At what share of Hf replaced by Zr does the lattice parameter c of Hf4CN3 (Cmmm) come to 3.229 Å, within 0.002 Å? Calculations with r2SCAN in the unnamed plane-wave code answer this. The available settings are limited to 0, 25, 50, 75 and 100 %.

We start at 100 % and get 3.265 Å. The first run already used a setting at one end of the range, and its result came out too high. That leaves only the settings on one side, so the next run uses 50 %, which gives 3.242 Å.

Drawing a straight line through the last two results, we expect the target near 22 %. We take the closest available setting, 25 %, and get 3.230 Å. That is within the tolerance, so the search ends here.

The table below lists all the runs described above, in the order in which they were made.

| share replaced (%) | c (Å) |
|---|---|
| 100 | 3.265 |
| 50 | 3.242 |
| 25 | 3.230 |